## Searching crystals that contain manganese for a target mean nearest-neighbour distance

Among 12 crystals that contain manganese, the search looks for a mean nearest-neighbour distance of 2.603 Å, within 0.030 Å. Each candidate receives its own calculation with PBE in Quantum ESPRESSO 7.5.

The following table lists the mean atomic mass of each candidate, which is already known.

```json
[
  {"candidate": "MnRh2Sn", "structure": "Heusler", "mean atomic mass (u)": 95},
  {"candidate": "Mn4GeS8", "structure": "F-43m", "mean atomic mass (u)": 42},
  {"candidate": "Mn2FeIr", "structure": "Heusler", "mean atomic mass (u)": 89},
  {"candidate": "Sc2MnSe4", "structure": "spinel", "mean atomic mass (u)": 66},
  {"candidate": "Mn2Ni2N", "structure": "Cmmm", "mean atomic mass (u)": 48},
  {"candidate": "MnAlNi6", "structure": "P4/mmm", "mean atomic mass (u)": 54},
  {"candidate": "Mn2NiS4", "structure": "spinel", "mean atomic mass (u)": 42},
  {"candidate": "NbMnP", "structure": "Pnma", "mean atomic mass (u)": 60},
  {"candidate": "MnAuAs", "structure": "P4/nmm", "mean atomic mass (u)": 109},
  {"candidate": "MnNiO2", "structure": "Fd-3m", "mean atomic mass (u)": 36},
  {"candidate": "LiMnPO4", "structure": "Fdd2", "mean atomic mass (u)": 22},
  {"candidate": "MgMnTe2", "structure": "Pmn2_1", "mean atomic mass (u)": 84}
]
```

The search relies on a trend from earlier results for crystals that contain manganese: where the mean atomic mass is higher, the mean nearest-neighbour distance is mostly larger as well. The search starts with LiMnPO4, whose mean nearest-neighbour distance comes out at 1.707 Å. The result falls short of the target. The search moves to a higher mean atomic mass and takes MnRh2Sn (95 u), which gives 2.725 Å. A linear estimate from the last two results places the target near a mean atomic mass of 86 u. The closest candidate left is MgMnTe2, at 84 u, which yields 2.764 Å. The step to MgMnTe2 goes the wrong way despite the rule of thumb. The mean atomic mass guides the search only roughly. Since the value lies above the target, the search picks Sc2MnSe4, whose mean atomic mass of 66 u is lower. It gives 2.581 Å. The crystal therefore fits the target, which ends the search.